At what pressure does ZrNbRu2Si2 (Pm) reach a mean nearest-neighbour distance of 2.5246 Å, to within 0.0010 Å? I run r2SCAN calculations in VASP to answer that. I can run the calculations at 0, 2, 4, 6 and 8 GPa and at no other settings.

The first run, at 0 GPa, gives 2.5390 Å.

At this point the result is too high, and pressure usually brings the atoms closer together. That points to 2 GPa, and the run there gives 2.5319 Å.

A straight line through the last two runs reaches the target at about 4.1 GPa. The nearest setting available is 4 GPa, and it gives 2.5250 Å.

That result is close enough to 2.5246 Å, and the search ends after three runs.

I put all the runs described so far into the following table, in the order I made them.

```
pressure (GPa)  mean nearest-neighbour distance (Å)
0                                            2.5390
2                                            2.5319
4                                            2.5250
```